Which of 9 crystals of space group C2/m reaches a transverse speed of sound of 2.5 km/s within 0.1 km/s? I address this with PET-MAD-S 1.6 calculations in UPET, one candidate after another. Below, the candidates are listed with their mean atomic mass, which is already known.

| candidate | mean atomic mass (u) |
|---|---|
| CaAu2Sn2 | 134 |
| Zr3HfN4 | 64 |
| K5Br2Cl3 | 46 |
| Ge4Te3Se | 94 |
| Ge4Sn3Te7 | 110 |
| Si3Ge | 39 |
| Zr4Hf2CN5 | 67 |
| Li3Os4Si3 | 87 |
| Mg3SbAs | 54 |

In earlier results for crystals of space group C2/m, candidates with a higher mean atomic mass mostly showed a lower transverse speed of sound. I choose the next candidate accordingly.

The first candidate is CaAu2Sn2, for which I obtain 1.3 km/s. Since the value is too low, the next candidate should have a lower mean atomic mass. I take Ge4Te3Se (94 u), which yields 2.5 km/s. I therefore take this crystal as the one I was looking for, since its result meets the target within the tolerance. In total I made two runs.